Question: for which share of Li replaced by Na is the volume per atom of LiNbO3 (R-3) equal to 11.73 Å³, within 0.09 Å³? I settle it with calculations at the SevenNet-l3i5 level in SevenNet 0.13.0. Only the following settings can be computed: 0, 25, 50, 75 and 100 %.

Starting at 75 %, I get 13.02 Å³. Since the result is too high and a single run shows no direction, I add a run at 100 %. It yields 13.47 Å³. A straight line through the last two runs reaches the target at about 3 %. The nearest available setting is 0 %, which gives 11.68 Å³. This is within the tolerance, so the search ends here after three runs.